Reaching a set minimum direct gap in MgF2 (rutile) by adjusting the biaxial strain in the (001) plane

At which biaxial strain in the (001) plane does the minimum direct gap of MgF2 (rutile) come to 6.54 eV, within 0.01 eV? Calculations with PBE in SIESTA answer this. The data set covers -2, -1, 0, +1 and +2 % and no intermediate settings.

Starting at 0 % gives a value of 6.70 eV.
One run cannot show the direction, and this one came out too high. The next run, at +2 %, gives 6.54 eV.
That result is close enough to 6.54 eV, and the search stops after two runs.